We want to find the biaxial strain in the (0001) plane at which MgTe (wurtzite) has a mean nearest-neighbour distance of 2.806 Å, give or take 0.001 Å. The runs use r2SCAN in VASP 6.6.1. For this question the available settings are -1, -0.5, 0, +0.5 and +1 %. Intermediate values cannot be run.

Our starting point is 0 %, which gives 2.796 Å. The result so far is too low, and stretching a crystal usually moves its atoms apart. On that basis the search continues with +1 %, which returns 2.806 Å. With this result inside the tolerance, the search is complete. It took two runs in total.